Which of the crystals of space group P-3m1 that contain oxygen has the wanted band gap

The task is to pick from 14 crystals of space group P-3m1 that contain oxygen the one whose band gap is 2.27 eV, to within 0.10 eV. Each candidate in turn is calculated with PW91, using FLEUR MaX-R8.1. PBE was used for the relaxation that preceded these calculations. We already have the mean atomic mass for all candidates. The table lists it.

<table>
<tr><th>candidate</th><th>mean atomic mass (u)</th></tr>
<tr><td>LaLuAl2O6</td><td>46.38</td></tr>
<tr><td>ZrHf2O6</td><td>60.47</td></tr>
<tr><td>Ba2SrZr3O9</td><td>52.00</td></tr>
<tr><td>Ba2SrHf3O9</td><td>69.45</td></tr>
<tr><td>ScInCu2O4</td><td>43.86</td></tr>
<tr><td>In2O3</td><td>55.53</td></tr>
<tr><td>Y2O3</td><td>45.16</td></tr>
<tr><td>Lu2O3</td><td>79.59</td></tr>
<tr><td>LaAl2BiO6</td><td>49.78</td></tr>
<tr><td>Gd2O3</td><td>72.50</td></tr>
<tr><td>La2O3</td><td>65.16</td></tr>
<tr><td>YTiAl2O6</td><td>28.67</td></tr>
<tr><td>AlGaCu2O4</td><td>35.97</td></tr>
<tr><td>ScGaCu2O4</td><td>38.22</td></tr>
</table>

For crystals of space group P-3m1 that contain oxygen, earlier results show that a higher mean atomic mass mostly goes with a larger band gap. This guides the choice. The first candidate is ScGaCu2O4. Its band gap comes out as 0.86 eV. This lies below the target. We move to a higher mean atomic mass and pick LaAl2BiO6 (49.78 u). It gives 2.26 eV. This is the crystal we looked for.